This search goes through 9 niobium-doped crystals looking for a maximum gap near the Fermi level of 2.01 eV within 0.10 eV. The maximum gap near the Fermi level of each candidate comes from a separate r2SCAN calculation in VASP.

Here is the distance to the site's neighbours for each candidate, as found in earlier calculations.

| candidate | crystal structure | defect | mean distance to neighbours (Å) |
|---|---|---|---|
| HfS2 | I-42d | Nb-doped, cell of 30 atoms | 2.336 |
| Zr3TiO8 | I-42m | Nb-doped, cell of 48 atoms | 2.172 |
| Zr3SiO8 | Cmmm | Nb-doped, cell of 24 atoms | 2.079 |
| ZrHf2SnO8 | Pmmm | Nb-doped, cell of 24 atoms | 2.071 |
| Sn4Se3S5 | R3m | Nb-doped, cell of 24 atoms | 2.567 |
| ZrHfGe2O8 | P422 | Nb-doped, cell of 48 atoms | 2.178 |
| K2WO4 | C2/m | Nb-doped, cell of 28 atoms | 1.861 |
| ZnSnP2 | I-42d | Nb-doped, cell of 32 atoms | 2.433 |
| LaYTa2O8 | C2 | Nb-doped, cell of 24 atoms | 1.894 |

For niobium-doped crystals, earlier calculations suggest that as distance to the site's neighbours rises, maximum gap near the Fermi level tends to fall. The choice of the next candidate follows this trend.

1. We start with Nb-doped Sn4Se3S5, which gives 0.45 eV.
2. Since we fell short, the next choice is Nb-doped HfS2, with a smaller distance to the site's neighbours of 2.336 Å. Its result is 2.01 eV.

That matches 2.01 eV within the tolerance, so this crystal is the one, found after two runs.